Among 9 crystals of space group I-42m, we look for one whose band gap lies within 0.100 eV of 0.631 eV. The calculations use SIESTA 5.4.2 at the vdW-DF-cx level, one candidate at a time.

The volume per atom of each candidate is known from earlier calculations and is listed below.

| candidate | volume per atom (Å³) |
|---|---|
| ZnCu2PbSe4 | 24.57 |
| Zn2GaCuTe4 | 27.95 |
| K3TaO8 | 15.20 |
| TiZnCu2S4 | 18.74 |
| K3NbO8 | 15.10 |
| Rb3TaO8 | 16.80 |
| SrCaSn2O6 | 13.23 |
| ZrHf3O8 | 11.09 |
| Cs3TaO8 | 18.70 |

In earlier results for crystals of space group I-42m, crystals whose volume per atom is larger mostly have a band gap that is smaller. This trend steers the search. For the first candidate, K3NbO8, the result is 2.732 eV. Since the value is too high, ZnCu2PbSe4 is tried next because of its larger volume per atom of 24.57 Å³. Its result is 0.000 eV. As the value falls short of the target, a crystal with a smaller volume per atom is chosen next. This is TiZnCu2S4, at 18.74 Å³, and the result is 0.665 eV. The value is close enough to 0.631 eV, so this is the crystal required.